**Which of the films that contain arsenic has the wanted electron affinity**

Which of 11 films that contain arsenic has an electron affinity of 4.10 eV, within 0.03 eV? Calculations in PySCF 2.15.1 with PBEsol answer this, one candidate after another. Earlier calculations give the band gap of each candidate. The table lists them.

| candidate | crystal structure | film | band gap (eV) |
|---|---|---|---|
| KSn2AsBr2(11-20) | P-6m2 | 8.3 Å | 0.483 |
| Al5SbAs4(100) | I-4m2 | 8.2 Å | 0.658 |
| Al2InSbAs2(010) | Imm2 | 4.2 Å | 0.956 |
| In2SbAs(11-20) | R3m | 8.9 Å | 0.726 |
| AlB2Sb2As(11-20) | P3m1 | 3.8 Å | 1.020 |
| Al3SbAs2(010) | Imm2 | 18.6 Å | 0.423 |
| In5Sb2As3(110) | – | 11 Å, Sb at the surface | 0.375 |
| InAs(10-10) | wurtzite | 14.9 Å | 0.387 |
| AlBAs2(11-20) | R3m | 7.4 Å | 0.649 |
| Al2InAs3(100) | I-4m2 | 4.1 Å | 1.562 |
| CdAs(010) | Pbca | 11.7 Å | 0.431 |

Earlier results for films that contain arsenic show a pattern. Those with a larger band gap mostly have a smaller electron affinity. This guides our choice among them.

1. The first crystal tried is Al2InSbAs2(010). The result is 3.69 eV.
2. The value lies below the target. So the next candidate should have a smaller band gap. We take CdAs(010), whose band gap is 0.431 eV. The result is 4.08 eV.

The result lies within the tolerance. So this is the crystal sought.